The question is which of 11 crystals that contain aluminium has a minimum direct gap of 2.812 eV, within 0.100 eV. The minimum direct gap is calculated with MS2 in VASP, one candidate at a time. Known values of the volume per atom from earlier calculations are listed for all candidates.

| candidate | structure | volume per atom (Å³) |
|---|---|---|
| Sc2AlInO6 | R3 | 11.09 |
| ScAl3N4 | P3m1 | 11.37 |
| Sc2AlBiO6 | R3 | 11.57 |
| Al2AsP | R3m | 21.62 |
| AlGa2Sb2As | Imm2 | 26.52 |
| Sc8AlInN10 | P-1 | 11.29 |
| AlGaBiAs | I2_12_12_1 | 26.76 |
| AlSb | wurtzite | 29.42 |
| Al3SbAsP | Cm | 23.95 |
| AlInAs2 | R3m | 25.47 |
| ScAlP2 | P3m1 | 23.36 |

Among crystals that contain aluminium, a larger volume per atom mostly goes with a smaller minimum direct gap. Earlier results show this. The search uses it as a guide.

1. Run 1: AlGa2Sb2As. Result: 0.541 eV.
2. The value lies below the target. So the next candidate should have a smaller volume per atom. Sc2AlBiO6 is chosen, at 11.57 Å³. Its result is 2.784 eV.

The condition is fulfilled by this crystal. No further candidates are examined.